I search 12 films with (001) faces for an ionisation energy of 6.96 eV, within 0.10 eV. Each candidate gets its own AM05 calculation in SIESTA 5.4.2. The geometries are those relaxed with PBEsol, a separate step with another method.

The band gap of each candidate is known from earlier calculations and appears in the table below.

| candidate | crystal structure | film | band gap (eV) |
|---|---|---|---|
| ZrTiO4(001) | C2/m | 6.5 Å | 3.54 |
| ZrS2(001) | P2_1/c | 12.4 Å | 0.96 |
| TaNO(001) | P2_1/c | 7.7 Å | 1.82 |
| HfO2(001) | P2_1/c | 10.3 Å | 3.79 |
| Zr2N2O(001) | – | 8 Å, O at the surface | 1.66 |
| BiSeCl(001) | Pnma | 7.5 Å | 1.86 |
| ZrGeSO3(001) | – | 10 Å, S at the surface | 1.06 |
| ZrGeO4(001) | – | 10 Å, O at the surface | 3.74 |
| GeSnO4(001) | P-42_1m | 6.1 Å | 1.25 |
| SiGe(001) | C2/m | 13.4 Å, H-capped | 0.99 |
| Si3Ge2(001) | C2/m | 5.3 Å, H-capped | 2.26 |
| ZrGeSeO3(001) | – | 10 Å, Se at the surface | 0.30 |

Among films with (001) faces, a larger band gap mostly goes with a higher ionisation energy, according to earlier results. That guides which candidate I try. For Si3Ge2(001), the first candidate, the ionisation energy comes out at 5.12 eV. That is too low, so I take a crystal with a larger band gap next: HfO2(001), whose band gap is 3.79 eV. It gives 6.90 eV. It falls within the tolerance, so this crystal is the one, found after two runs.